The goal is to find, among 11 crystals of space group P3m1, one with a mean nearest-neighbour distance of 1.8390 Å ± 0.0400 Å. Each candidate is calculated with PBE in VASP. The mean atomic mass is available for each candidate beforehand:

| candidate | mean atomic mass (u) |
|---|---|
| LaZnAgAs2 | 92.40 |
| Zn3GeO4 | 41.60 |
| MoSiN2 | 38.01 |
| La2LuAlO6 | 57.58 |
| YGaBN3 | 35.24 |
| ZrSiC2 | 35.83 |
| TaSi7C8 | 29.60 |
| Ag2BrCl | 82.77 |
| ScAl2BAs4 | 51.18 |
| AlGaBi2 | 128.67 |
| Cd4Pb2TeS5 | 96.00 |

In earlier results for crystals of space group P3m1, the mean nearest-neighbour distance is mostly larger where the mean atomic mass is higher. The search relies on this within these crystals. The search begins with ScAl2BAs4, whose mean nearest-neighbour distance is 2.3546 Å. The result is above the target. We move to a lower mean atomic mass and try YGaBN3 (35.24 u), which gives 1.8206 Å. This crystal matches the target of 1.8390 Å, and the search ends after two runs.